At which biaxial strain in the (10-10) plane does the minimum direct gap of AlGa3O6 (R3) reach 5.27 eV, within 0.02 eV? We answer this with calculations using mBJ in VASP. Before these calculations, the crystal structures had been relaxed with a different method, PBEsol. Runs are available at -1.6, -0.8, 0, +0.8 and +1.6 % and at no other settings.

Our starting point is -0.8 %, which gives 5.63 eV.
We are above the target, so we need a second point to see the trend. At +0.8 % we get 5.41 eV.
Drawing a straight line through the last two results, we expect the target near +1.82 %. We run at +1.6 %, the closest setting we can use, and get 5.26 eV.
This result is close enough to the target, so the search stops after three runs.